**Biaxial strain in the (001) plane required for a given density of TiTaO4 (P-42_1m)**

This section determines the biaxial strain in the (001) plane for which the density of TiTaO4 (P-42_1m) is 7.21 g/cm³ within 0.01 g/cm³. All runs use r2SCAN in GPAW. Runs are available at -2.25, -1.5, -0.75 and 0 % and at no intermediate or further settings.

A first run at 0 % results in 7.15 g/cm³. Because stretching a crystal usually lowers its density, a value that is too low indicates which side to search. The next setting was −1.5 %, and the result was 7.26 g/cm³. A linear estimate based on the last two runs gives −0.82 %. This is rounded to the nearest available setting, −0.75 %, which gives 7.21 g/cm³. Since this is close enough to 7.21 g/cm³, the search is complete.

The following table gives every run described above, in the order performed.

\begin{tabular}{lr}
\hline
strain (\%) & density (g/cm³) \\
\hline
0 & 7.15 \\
-1.5 & 7.26 \\
-0.75 & 7.21 \\
\hline
\end{tabular}